This part of the report searches for the share of Ac replaced by La that gives Ac (fcc) a lattice parameter a of 5.341 Å, within 0.020 Å, based on calculations with r2SCAN in the unnamed plane-wave code. Only the settings 0, 25, 87.5 and 100 % were available for the runs.

A first run was made at 25 % and gave 5.591 Å. This value is higher than the target, and to find out which way to go a second run was made at 100 %, which gives 5.275 Å.

From a linear estimate based on the last two runs, the target should be reached at about 84 %. Running at the nearest available setting, 87.5 %, gives 5.330 Å. That is within the tolerance, so this run concluded the search.